To find out at which biaxial strain in the (001) plane the volume per atom of Mg2AlAgSe4 (I-42m) equals 25.52 Å³ within 0.01 Å³, a series of HSE06 runs was made in VASP. Runs exist for 0, +0.8, +1.6 and +2.4 % and for no other settings.

The search begins at +1.6 %, with a result of 25.73 Å³. So far the result is too high. We know that stretching a crystal usually gives it more volume, so the search moves to +0.8 %. That run gives 25.63 Å³. Drawing a straight line through the last two results puts the target near -0.08 %. The nearest setting we can use is 0 %, with a result of 25.51 Å³. That counts as a match for the target, and the search ends here after three runs.